Using PBE in SIESTA, I searched for the biaxial strain in its plane at which WS2 (single layer) has a minimum direct gap of 1.709 eV, within 0.030 eV. The available runs are at 0, +1.2, +2.4 and +4.8 %, and computing at any other setting was not possible.

The first run, at 0 %, gives 1.846 eV. With the first run at the end of the range already too high, the search could only move one way. Running +2.4 % gave 1.550 eV. Linearly, the last two runs point to about +1.1 %. I used +1.2 %, the nearest setting, and got 1.689 eV. That matches 1.709 eV within tolerance, so the search is done.